We wish to determine the biaxial strain in the (0001) plane that brings the minimum direct gap of BN (P6_3/mmc) to 3.336 eV, to within 0.020 eV. The calculations are made in VASP 6.6.1 with vdW-DF-cx. In the present case, a calculation can be run at -1, 0, +1 and +2 % only.

We begin at 0 % and obtain 3.461 eV. This is too high. Since a single run does not tell us in which direction to go, we make a second run at +2 %, which gives 3.304 eV.

The runs at 0 % and +2 % lie on either side of the target. We therefore choose +1 %, which lies between them, and obtain 3.383 eV. The search ends without a setting that meets the tolerance. The target of 3.336 eV lies between the results for +1 % and +2 %, which are neighbouring settings, but neither result is close enough. The closer of the two is +2 %, with 3.304 eV. A straight line between the two results reaches the target at about +1.6 %.